The goal here is to find the biaxial strain in the (0001) plane at which GaSb (wurtzite) has a density of 5.273 g/cm³, within 0.010 g/cm³. We answer this with PBEsol, using SIESTA 5.4.2. The set of allowed settings is limited to 0, +1.2, +2.4 and +3.6 %.

At 0 %, the first run gives a value of 5.465 g/cm³. To correct a value that is too high, we use the fact that stretching a crystal usually lowers its density. This leads to +2.4 %, and the run gives 5.270 g/cm³. This is within the tolerance, so the search ends after two runs.